Search among crystals that contain silicon for a given bulk modulus

Among 8 crystals that contain silicon, one with a bulk modulus of 33.7 GPa (within 5.0 GPa) is sought. Candidates are calculated one after the other with PET-OMAD-S in UPET 0.3.1. Earlier calculations provide volume per atom for all candidates, as summarised below.

| candidate | structure | volume per atom (Å³) |
|---|---|---|
| Si4GeC | P-1 | 16.6 |
| Pd3PtSiGe3 | Imm2 | 15.1 |
| ZrTiSi2 | Pmmm | 15.8 |
| Cd2SiGeAs3P | P1 | 23.6 |
| AlAgSiTe3Se | P1 | 28.2 |
| TiSi5N8 | F-43m | 8.8 |
| Mg2SiGeO6 | R3 | 9.3 |
| Ta4Si3Ge | Cmmm | 15.7 |

Previous results on crystals that contain silicon were used as a guide. For these, a larger volume per atom has mostly been accompanied by a lower bulk modulus.

The first candidate is Cd2SiGeAs3P, for which a bulk modulus of 65.2 GPa is obtained. Too high a value is obtained, so the search moves to a larger volume per atom. AlAgSiTe3Se, at 28.2 Å³, gives 32.5 GPa. This crystal is thus the one that was sought, found after two runs.